Progress on adjusting strain along [001] under uniaxial stress to bring the uniaxial stress of BaNaTiBiO6 (F-43m) to a target value

Using PBEsol in VASP, we search for the strain along [001] under uniaxial stress that brings the uniaxial stress of BaNaTiBiO6 (F-43m) to 3.649 GPa, accepting any result within 0.400 GPa. We can run the calculation at -2, -1, +1 and +2 %, but not at settings between these values.

Our first calculation was done at +2 %. It gives 4.711 GPa. Our current value was too high. Physics helps here: more stretching needs more tensile stress. That fixes the side of the next setting, -1 %, and the run there gave -2.772 GPa.

We now know the target falls between -1 % and +2 %. The run at +1 %, inside that range, gives 2.496 GPa. Settings +1 % and +2 % sit next to each other and their results enclose the target of 3.649 GPa. Neither is close enough to count. The nearer one is +2 %, which gave 4.711 GPa. Drawing a straight line between the two results, the target would be met at roughly +1.5 %.

The following table gives every run from this report, listed in the order in which it was done.

<table>
<tr><th>strain (%)</th><th>uniaxial stress (GPa)</th></tr>
<tr><td>2</td><td>4.711</td></tr>
<tr><td>-1</td><td>-2.772</td></tr>
<tr><td>1</td><td>2.496</td></tr>
</table>